# A target longitudinal speed of sound among crystals of four elements

The question here is which of 13 crystals of four elements has a longitudinal speed of sound of 7.30 km/s, within 0.20 km/s. The longitudinal speed of sound is calculated with PET-OMat-S in UPET, one candidate at a time. We already have the volume per atom of every candidate from earlier calculations. These values are:

\begin{tabular}{lrr}
\hline
candidate & structure & volume per atom (Å³) \\
\hline
LaMnCrGe2 & I-4m2 & 18.9 \\
ZnCdW2Se8 & P2 & 23.1 \\
Ga3InBAs5 & R3m & 22.9 \\
Pt3RuSi3Ge & Pm & 15.3 \\
MnFe2Ni2Pd3 & Amm2 & 13.4 \\
BaFe2AsP & I4mm & 19.2 \\
Fe2Co2Ni3Pd & Pmm2 & 11.6 \\
AlInB2N4 & P-4m2 & 9.2 \\
AlGa2In2As5 & Cm & 25.9 \\
ZnGeAsP & R3m & 22.3 \\
CoNiRhRu & Pm & 12.6 \\
TaMo2CN2 & P3m1 & 10.6 \\
MgZnCd2Te4 & Pmm2 & 34.1 \\
\hline
\end{tabular}

Earlier results for crystals of four elements show that those with a larger volume per atom mostly have a lower longitudinal speed of sound. This guides the choice of the next candidate. The first candidate is MnFe2Ni2Pd3, whose longitudinal speed of sound comes out at 5.05 km/s. The value lies below the target. The next candidate, AlInB2N4, has a smaller volume per atom of 9.2 Å³ and yields 9.02 km/s. The last two results, joined by a straight line, suggest a volume per atom of about 11.0 Å³. Among those left, TaMo2CN2 (10.6 Å³) is closest. The result is 7.37 km/s. The search therefore ends with this crystal.